Find the share of Cl replaced by I that brings the effective electron mass of CsPbCl3 (cubic perovskite) to 0.179 mₑ within 0.003 mₑ. Calculations use PBE in CP2K. The runs are restricted to 0, 33.3, 66.7 and 100 %, and no other settings are available.

A first calculation at 33.3 % yields 0.188 mₑ. This is too high, and one run does not show which way to go, so a second run is made at 100 %. It gives 0.170 mₑ. Linearly, the target would lie at about 67 %. The closest setting available is 66.7 %. It gives 0.181 mₑ. That is close enough to the target, so we stop here.